Question: which of these 9 films with (10-10) faces reaches an electron affinity of 4.36 eV, within 0.10 eV? We answer it with LDA in SIESTA 5.4.2, one candidate per run. The crystal structures were relaxed beforehand with another method, PBEsol.

The table below shows the band gap for each candidate. These values come from earlier calculations.

```
candidate         crystal structure              film  band gap (eV)
GaN(10-10)                 wurtzite            11.0 Å           1.72
NaLi2H3(10-10)                P-3m1            13.1 Å           2.66
CdPb2SeS2(10-10)              P-3m1             7.1 Å           1.03
SiGe3(10-10)                 P6_3mc   3.4 Å, H-capped           1.77
SiGe5C6(10-10)                 P31m            14.3 Å           0.33
GeC(10-10)                 wurtzite  11.2 Å, H-capped           2.59
SiC(10-10)                   P6_3mc   8.0 Å, H-capped           2.70
ScInN2(10-10)                  R-3m             3.8 Å           0.52
Al5GaN6(10-10)                 P31m             4.7 Å           1.98
```

Earlier results for films with (10-10) faces show a pattern. Those with a larger band gap mostly have a smaller electron affinity. This guides our choice.

1. For GeC(10-10), the first candidate, the electron affinity is 1.84 eV.
2. This is too low. So we pick a crystal with a smaller band gap: ScInN2(10-10), with 0.52 eV. It gives 4.02 eV.
3. The result is too low, so we go to a smaller band gap. The next candidate is SiGe5C6(10-10) (band gap 0.33 eV). We get 4.37 eV.

So this crystal is the one we wanted. We stop.